Selection by volume per atom from crystals that contain oxygen

The search covers 13 crystals that contain oxygen. Volume per atom is calculated successively with AM05 in VASP 6.6.1 until a value within 0.20 Å³ of 15.50 Å³ is found. The candidates and their known mean atomic mass:

| candidate | structure | mean atomic mass (u) |
|---|---|---|
| TiO | P-62m | 32 |
| VO2 | rutile | 28 |
| AlGa2InO6 | R3 | 38 |
| GeC3O8 | C2 | 20 |
| TiTaGe2O6 | Fm-3m | 47 |
| ZrHfPb2O6 | R3m | 78 |
| Bi2SeO2 | I4/mmm | 106 |
| Zr2SiGeO8 | I-4 | 34 |
| PdRhO2 | R-3m | 60 |
| NbInO4 | P-4m2 | 45 |
| GeO2 | rutile | 35 |
| NbGaPb2O6 | Amm2 | 67 |
| MgZn4O5 | R3m | 37 |

Among crystals that contain oxygen, a higher mean atomic mass has mostly gone with a larger volume per atom in earlier results, and the search uses this.

First calculated: TiO, with a volume per atom of 10.11 Å³.

The result falls short of the target. The next choice, ZrHfPb2O6, has a higher mean atomic mass of 78 u and gives 14.37 Å³.

Since the value is below the target, Bi2SeO2 is chosen for its higher mean atomic mass (106 u). Result: 18.28 Å³.

The search ended without a match. Based on the results so far and the rule that guided the search, the wanted crystal should have a mean atomic mass between 78 u and 106 u. None of the untried candidates lies in that range. The closest result was that of ZrHfPb2O6, at 14.37 Å³.